Among 15 crystals that contain magnesium, the target is a minimum direct gap of 3.691 eV to within 0.100 eV. Calculations use WC in Quantum ESPRESSO and treat one candidate at a time. The structures had been relaxed with PBEsol before these calculations. Already available is the mean atomic mass of every candidate, as shown below.

| candidate | mean atomic mass (u) |
|---|---|
| Mg2GeSnO6 (R3) | 33.6 |
| MgZnIn4O8 (F-43m) | 48.4 |
| MgS (P6_3mc) | 28.2 |
| MgZn5Te6 (P3m1) | 93.1 |
| MgTiO3 (R-3) | 24.0 |
| MgGaInO4 (R3m) | 39.0 |
| LaYMgO4 (I4mm) | 45.2 |
| MgCd3Se2S2 (Cm) | 72.9 |
| LiMg2AlSe4 (I-42m) | 49.8 |
| MgZnTe2O8 (P2) | 39.4 |
| Mg2HfSiO6 (Cc) | 35.1 |
| Mg4CdO5 (Immm) | 29.0 |
| NaMgAs (P4/nmm) | 40.7 |
| MgCd2SeS2 (I-4m2) | 65.4 |
| Mg3ReH7 (P6_3/mmc) | 24.2 |

The search draws on a trend seen earlier for crystals that contain magnesium: a higher mean atomic mass mostly comes with a smaller minimum direct gap. For MgZnTe2O8, the first candidate, the minimum direct gap comes out at 1.372 eV. Too low. Next is MgTiO3, whose mean atomic mass is lower at 24.0 u. Result: 3.641 eV. With this result the crystal in question is found, after two runs.